This entry tracks a search for the biaxial strain in the (001) plane that brings the minimum direct gap of Ta3NbO10 (Pm) to 2.57 eV, within 0.02 eV, using PBE+rVV10L calculations in VASP. Structures were relaxed with PBEsol first, and the properties were then calculated on those fixed structures with a different method. Calculations are available only at the following settings: -1, 0, +1 and +2 %.

At +2 %, the starting point, the result is 2.90 eV. The first run sat at one end of the available settings and its value came out too high. That leaves only the settings on one side, so the next run uses +1 %, which gives 2.79 eV.

A straight-line estimate through the last two runs lands at about -1.0 %. Since -1 % is the nearest available setting, that was run next, giving 2.57 eV. That is close enough to the target of 2.57 eV, and the search ends.

The runs described in this entry are summarised below, in the order in which they were run.

```
strain (%)  minimum direct gap (eV)
2                              2.90
1                              2.79
-1                             2.57
```